For SrTiO3 (cubic perovskite), the biaxial strain in the (110) plane is adjusted until the minimum direct gap comes to 1.966 eV, within 0.010 eV. The minimum direct gap is calculated with PBE in VASP. Runs are available only at -3.6, -2.4, -1.2 and 0 %.

Run one is at 0 % and gives 2.174 eV. The starting setting was the most extreme one available. Its value exceeded the target. Settings on the far side do not exist, so the search moved the other way. With -2.4 %, the value is 2.049 eV. A straight line through the last two runs reaches the target at about -4.0 %. The nearest available setting is -3.6 %. It gives 1.962 eV. The target of 1.966 eV is reached within the tolerance. The search ends here after three runs.